# Screening crystals of space group Cm for a target volume per atom

We are given 12 crystals of space group Cm and wish to find one whose volume per atom lies within 0.60 Å³ of 20.82 Å³. The volume per atom is computed for a single candidate at a time, with PET-OMat-S in UPET 0.3.1.

Each candidate's mean atomic mass is available in advance, and the values are set out below.

| candidate | mean atomic mass (u) |
|---|---|
| Al3Sb2As | 66.6 |
| YSc2AlN4 | 32.7 |
| B4SbN3 | 25.9 |
| Ga2B3P2N3 | 27.6 |
| AlInB2Sb4 | 81.3 |
| HfVSi8C10 | 28.7 |
| Si4Ge | 37.0 |
| Al2Ga2PN3 | 33.3 |
| Mg3Zn2CdO6 | 34.3 |
| AlIn3N4 | 53.4 |
| Hf6CoNi3Si6 | 92.2 |
| Si2Ge2PbC | 70.1 |

Earlier results for crystals of space group Cm show that those with a higher mean atomic mass mostly have a larger volume per atom. We use this to guide the choice.

The search opens with Al3Sb2As, which gives 27.86 Å³. The result is above the target. The next candidate should have a lower mean atomic mass, and Si4Ge, at 37.0 u, gives 20.98 Å³. This is the crystal that meets the target of 20.82 Å³, and we stop after two runs.